## The ionisation energy of sheets that contain hafnium compared with a target value

Among 10 sheets that contain hafnium, a crystal with an ionisation energy of 5.054 eV, within 0.070 eV, is sought. Calculations with r2SCAN in the unnamed code are carried out for one candidate after another.

The following table lists the candidates together with their mean nearest-neighbour distance, taken from earlier calculations.

```json
[
  {"candidate": "Zr3HfS8", "mean nearest-neighbour distance (Å)": 2.56},
  {"candidate": "Zr2Hf2Te4Se3S", "mean nearest-neighbour distance (Å)": 2.70},
  {"candidate": "Hf3SnS8", "mean nearest-neighbour distance (Å)": 2.55},
  {"candidate": "HfTe2I2", "mean nearest-neighbour distance (Å)": 2.84},
  {"candidate": "ZrHfTe2Se2", "mean nearest-neighbour distance (Å)": 2.75},
  {"candidate": "Hf2SeS3", "mean nearest-neighbour distance (Å)": 2.56},
  {"candidate": "Hf2TeSeS2", "mean nearest-neighbour distance (Å)": 2.62},
  {"candidate": "HfTiSe4", "mean nearest-neighbour distance (Å)": 2.59},
  {"candidate": "HfTiGe2Te8", "mean nearest-neighbour distance (Å)": 2.71},
  {"candidate": "HfSnS4", "mean nearest-neighbour distance (Å)": 2.55}
]
```

Earlier results for sheets that contain hafnium show that those with a larger mean nearest-neighbour distance mostly have a lower ionisation energy. This was used to guide the choice of candidates. For the first candidate, Zr3HfS8, a value of 6.795 eV is found. The last value lies above the target. Moving to a larger mean nearest-neighbour distance, ZrHfTe2Se2 (2.75 Å) is calculated, and 5.072 eV is obtained. The target of 5.054 eV is matched within the tolerance by this crystal, and the search was closed after two runs.